# Selection of a crystal with a target substitution energy from platinum-doped crystals

Which of 10 platinum-doped crystals has a substitution energy of 2.7 eV, within 0.2 eV? The candidates are calculated one by one with PBEsol in the unnamed code. The table below gives, for each candidate, the distance to the site's neighbours from earlier calculations.

```
candidate	crystal structure	defect	mean distance to neighbours (Å)
CuPN2	I-42d	Pt-doped, cell of 32 atoms	2.157
Al4NiRu3	Im-3m	Pt-doped, cell of 32 atoms	2.607
TiCoMo	Ima2	Pt-doped, cell of 24 atoms	2.578
BiFeO3	R3c	Pt-doped, cell of 40 atoms	2.038
ThRu2	I4_1/amd	Pt-doped, +1% biaxial strain in the (001) plane, cell of 24 atoms	2.717
Hf2Cu	I4/mmm	Pt-doped, −0.8% biaxial strain in the (001) plane, cell of 27 atoms	2.910
ThNi2	cubic Laves	Pt-doped, cell of 24 atoms	2.614
CoNi4Ru3	P2/m	Pt-doped, cell of 32 atoms	2.605
GeO2	P4_2/mnm	Pt-doped, cell of 24 atoms	1.975
TiAu	P4/nmm	Pt-doped, cell of 32 atoms	2.951
```

Earlier results for platinum-doped crystals show that those with a larger distance to the site's neighbours mostly have a lower substitution energy. This guides the choice of candidates.

The first candidate is Pt-doped TiCoMo, whose substitution energy comes out as -0.4 eV. Since the value is too low, a candidate with a smaller distance to the site's neighbours follows, namely Pt-doped BiFeO3 with 2.038 Å. The calculation gives 2.8 eV. Having reached the target after two runs, the search ends with this crystal.